## Finding the pressure that gives Cs3Sb (Fm-3m) its wanted change in volume per atom

We ask at which pressure the change in volume per atom of Cs3Sb (Fm-3m) reaches −7.111 %, within 0.400 %, and answer this with calculations using PBEsol in VASP 6.6.1. Runs are available at 0.5, 1, 1.5 and 2 GPa and at no other settings.

A first run at 2 GPa returns −11.689 %. The initial run, at the extreme setting, undershoots. Since nothing lies further out, the search continues inward with 1.5 GPa, which returns −9.466 %. Drawing a straight line through the two latest results puts the target near 0.97 GPa. At 1 GPa, the closest setting on offer, the result is −6.848 %. The value now falls within the tolerance, which ends the search after three runs.